At which biaxial strain in the (0001) plane does the band gap of Al2GaN3 (P3m1) come to 4.99 eV, within 0.01 eV? Calculations with PBE0@PBE in GPAW give the answer. All crystal structures were first relaxed with PBEsol, and the calculations were then done on those structures. Keep in mind that runs exist for -0.5, 0, +0.5 and +1 % only.

Starting at 0 %, we obtain 4.97 eV. The result is below the target. A single run does not tell us the direction, so a second one follows at +1 %, giving 4.91 eV.

The last two runs, joined by a straight line, point to about -0.33 %. The nearest available setting is -0.5 %. It gives 4.99 eV. This is within the tolerance, so the search stops here.